### Target mean nearest-neighbour distance for InP (zinc blende) through adjustment of the strain along [110] under uniaxial stress

Using PBE in SIESTA 5.4.2, we look for the strain along [110] under uniaxial stress at which the mean nearest-neighbour distance of InP (zinc blende) equals 2.592 Å to within 0.001 Å. Keep in mind that calculations can be run only at -1.5, -1, -0.5 and 0 %, so the answer has to be one of these settings.

At −0.5 %, the first calculation gives 2.589 Å. The result so far is too low, and stretching a crystal usually moves its atoms apart. On that basis the search continues with 0 %, which returns 2.592 Å. Since this is within the tolerance, we stop here.